We searched for the biaxial strain in the (010) plane that brought the in-plane stress of Cu2GeSe3 (Imm2) to 0.6 GPa, within 0.1 GPa, using PBEsol calculations performed with the unnamed plane-wave code. The grid of settings comprised -1, -0.5, +0.5 and +1 % only.

The search began at +1 %, where the value was 1.3 GPa. Because more stretching needs more tensile stress, and the result up to that point was too high, −0.5 % was chosen next. It gave −0.6 GPa.

According to a linear estimate based on the last two runs, the target lay at about +0.45 %. The next run was therefore made at +0.5 %, giving 0.6 GPa. This was within the tolerance, and the search ended.